**Minimum direct gap of ZrHfO4 (Pmmn) as a function of biaxial strain in the (001) plane**

Target: a minimum direct gap of 3.91 eV (within 0.02 eV) for ZrHfO4 (Pmmn). The biaxial strain in the (001) plane is varied and each setting is calculated with PBEsol in SIESTA. Structures used here come from an earlier relaxation with r2SCAN. Calculations are available only at -1.5, -0.75, 0, +0.75 and +1.5 %.

At 0 %, the starting point, the result is 4.13 eV. Too high so far. A second run at +1.5 % fixes the direction and gives 3.92 eV. This is within the tolerance of the target, and the search ends after two runs.